The aim here is to find, among 11 crystals of three elements, one with a volume per atom of 27.15 Å³ to within 0.60 Å³. Each candidate is calculated in turn using PBEsol in the unnamed code.

We already know the mean atomic mass of each candidate, collected in the table below.

| candidate | mean atomic mass (u) |
|---|---|
| Al2GeC (P6_3/mmc) | 34.65 |
| Cd2AgAu (Pmm2) | 132.41 |
| HfTi3Si4 (Pm) | 54.30 |
| Ta3PC2 (R32) | 99.64 |
| Au8GePb3 (P-4m2) | 189.17 |
| Sr2CdPt (R3m) | 120.68 |
| Pb2SeS (P4/nmm) | 131.36 |
| HfTiO4 (Cm) | 48.39 |
| Al2In3P5 (Imm2) | 55.33 |
| SiGeSn2 (P2_1/m) | 84.53 |
| FeNi3B4 (Pm) | 34.40 |

Earlier results for crystals of three elements show that those with a higher mean atomic mass mostly have a larger volume per atom, which helps guide the choice here.

1. First up is HfTi3Si4, which gives 15.09 Å³.
2. The last result is too low, which points to a crystal with a higher mean atomic mass. For Pb2SeS, with 131.36 u, we get 27.09 Å³.

That settles it: this is the crystal the search set out to find.